We look for the strain along [0001] under uniaxial stress that gives LuZnAgP2 (P3m1) a minimum direct gap of 0.750 eV, to within 0.006 eV. Each run is an AM05 calculation in ABINIT. The structures were relaxed beforehand with PBEsol, a different method. Only a limited set of settings is available. It consists of -1, 0, +1 and +2 %.

First try: −1 %. This gives 0.779 eV. Because the first run sat at the end of the range and came out too high, only one side can be searched. +1 % is tried next. It yields 0.705 eV.

By a straight line through the last two points, the target lies at about −0.2 %. The run at 0 %, the nearest setting, gives 0.747 eV. This is within the tolerance. The search ends.